Finding the biaxial strain in the (001) plane that gives NbRuO4 (Cmmm) a chosen density

The task is to find the biaxial strain in the (001) plane at which NbRuO4 (Cmmm) has a density of 6.130 g/cm³, within 0.010 g/cm³, using SevenNet-0 in SevenNet. Calculations are available only at -1, 0, +1 and +2 %.

Starting at 0 %, the value is 6.160 g/cm³. So far the result is too high, and stretching a crystal usually lowers its density. The search therefore continues with +1 %, giving 6.108 g/cm³. The search ends without a match. Settings 0 % and +1 % are neighbours whose results enclose 6.130 g/cm³, yet both miss the tolerance. The best available is +1 % (6.108 g/cm³), and interpolating between the two gives about +0.6 %.